Matching a required mean nearest-neighbour distance within crystals that contain silver

This entry searches 10 crystals that contain silver for a mean nearest-neighbour distance of 2.62 Å within 0.03 Å, calculating one candidate at a time by PBEsol in VASP. Each candidate's mean atomic mass is given below. These values are known before the search starts.

```
candidate,mean atomic mass (u)
CuAg2O3 (C2/c),54.5
In3AgSb2Se2 (P-4m2),106.7
In2AgAu (P3m1),133.6
CdAgAsS3 (Cc),65.2
AlGaAg2O4 (R-3m),47.1
Al3Ag (R-3m),47.2
SrAg4BiAs (R3m),114.7
AlAgSe2 (P6_3/mmc),73.2
Co3Ag (Pmmm),71.2
Ga4Ag (Ccce),77.4
```

I choose candidates with the help of earlier results for crystals that contain silver: in these, the mean atomic mass and the mean nearest-neighbour distance mostly rise together, so a higher mean atomic mass points to a larger mean nearest-neighbour distance.

A first calculation, for SrAg4BiAs, gives a mean nearest-neighbour distance of 2.82 Å. To bring the value down I take Ga4Ag, whose mean atomic mass of 77.4 u is lower. It yields 2.61 Å. The search is complete after two runs, since this is the crystal sought.